Target volume per atom for SiSnC2 (P3m1): search over biaxial strain in the (0001) plane

At which biaxial strain in the (0001) plane does the volume per atom of SiSnC2 (P3m1) reach 13.15 Å³, within 0.02 Å³? Calculations with PBE in GPAW 26.7.0 answer this. Each run must use one of the following settings: -1.5, -1, -0.5 and 0 %.

Run 1 at 0 %: 13.37 Å³. The value is too high, and stretching a crystal usually gives it more volume. The next setting is therefore -1 %, with a result of 13.15 Å³. This meets the target 13.15 Å³ within the tolerance. The search ends here, after two runs.